# Finding the pressure that gives TeSO6 (R-3) the wanted volume per atom

We seek the pressure at which TeSO6 (R-3) attains a volume per atom of 9.017 Å³ to within 0.010 Å³, determining it through LDA calculations in GPAW 26.7.0. In practice this question can only be addressed at 0, 1.5, 3 and 4.5 GPa, since these are the only settings at which runs are possible.

The search begins at 0 GPa, where the result is 9.188 Å³.

The result so far was too high, and since pressure lowers the volume per atom, the next run used 1.5 GPa, which gave 9.098 Å³.

Linear estimation from the two most recent results places the target near 2.9 GPa. The closest setting on offer is 3 GPa, where the result is 9.013 Å³.

This lies within the tolerance, and the search ended there.